The aim is to find the pressure that gives Ba2FeMoSe6 (I4/m) a volume per atom of 25.275 Å³, to within 0.100 Å³. Runs with MACE-MPA-0 in MACE settle the question. Runs are available only at the following settings: 0, 1.5, 3, 4.5 and 6 GPa.

Starting at 0 GPa, the calculation gives 26.104 Å³. Going to 3 GPa is the natural next step, because the value is too high and pressure lowers the volume per atom. The run at 3 GPa gives 24.566 Å³. A straight line through the last two runs reaches the target at about 1.6 GPa. The nearest available setting is 1.5 GPa, which gives 25.246 Å³. That is within the tolerance, so the search ends here.